Selecting from crystals of the NiAs type by volume per atom

Problem: which of 13 crystals of the NiAs type has a volume per atom of 16.254 Å³, within 0.600 Å³? We calculate the volume per atom one candidate at a time, with PET-MAD-S 1.6 in UPET. The following table lists the mean atomic mass of each candidate, which is known beforehand.

```
candidate  mean atomic mass (u)
TiTe                       87.7
PtBi                      202.0
TiAs                       61.4
PtGe                      133.9
TiO                        31.9
ZnCu                       64.5
NbS                        62.5
CrP                        41.5
WC                         97.9
MgBi                      116.6
InSe                       96.9
HfC                        95.3
ZnS                        48.7
```

We can use a trend found in earlier results for crystals of the NiAs type. In these crystals, the volume per atom is mostly larger where the mean atomic mass is higher. That guides our choice. The first candidate is PtBi. Its volume per atom comes out as 23.065 Å³. That value is too high. A lower mean atomic mass should help, so we try PtGe (133.9 u). The result is 17.186 Å³. We draw a straight line through the last two results. It reaches the target near a mean atomic mass of 123.1 u. The closest candidate left is MgBi (116.6 u), which gives 27.646 Å³. With MgBi, the search took a step backwards. The mean atomic mass is evidently not the only influence. We keep searching. We are above the target. We therefore move to a lower mean atomic mass. The candidate CrP has 41.5 u and gives 12.070 Å³. A linear estimate from the last two results suggests a mean atomic mass of about 61.7 u. Among those left, TiAs is nearest, at 61.4 u. Its result is 17.695 Å³. Too high. Next comes ZnS, with a lower mean atomic mass of 48.7 u. It yields 16.401 Å³. This is within the tolerance. So this crystal is the one we were looking for.